**GaInSbAs (Pmm2): finding the biaxial strain in the (010) plane that gives the wanted strain normal to the plane**

At which biaxial strain in the (010) plane does the strain normal to the plane of GaInSbAs (Pmm2) reach -0.87 %, within 0.09 %? I answered this with r2SCAN calculations in GPAW 26.7.0. Runs are possible at -1.5, -0.75, +0.75 and +1.5 % and at no other settings.

I began with +0.75 % and got -0.44 %.

The result so far is too high. Since a crystal that is stretched in a plane usually gets thinner across it, I moved to +1.5 %, which gives -0.84 %.

That is close enough to -0.87 %, so I ended the search here.